# Pressure needed for a given volume per atom in FePd (CsCl type)

Calculations with PET-OMat-S, run in UPET, were used to find the pressure that brings the volume per atom of FePd (CsCl type) to 13.11 Å³, allowing a deviation of 0.03 Å³. For this question the available runs cover 0, 1.5, 3 and 4.5 GPa only.

The opening run is made at 0 GPa and comes out at 14.13 Å³. The value so far is too high, and since pressure lowers the volume per atom, the next setting to try is 1.5 GPa, which gives 14.00 Å³. Still short of the target after a step in the right direction, the next run goes on to 3 GPa and gives 13.19 Å³. The last step went the right way but not far enough, so the next run is at 4.5 GPa, further on, and gives 13.11 Å³. The result lies within the allowed deviation from the target, so the search ends after four runs.